### Adjusting the biaxial strain in the (001) plane to set the strain normal to the plane of Ti2NiWSi4 (Pm)

Using PET-OMat-S in UPET 0.3.1, we seek the biaxial strain in the (001) plane for which the strain normal to the plane of Ti2NiWSi4 (Pm) comes to -1.74 %, allowing a tolerance of 0.40 %. Because the runs could be performed only at -2.4, -1.2, +1.2 and +2.4 %, the search for the wanted value is restricted to these settings.

At -1.2 %, the initial run gives 1.78 %. The value so far was too high. Because a crystal that is stretched in a plane usually gets thinner across it, the next run used +1.2 %, which gave -1.78 %.

The value is therefore acceptable, and the search concludes after two runs in total. By interpolation between the runs, the setting for exactly -1.74 % is about +1.17 %.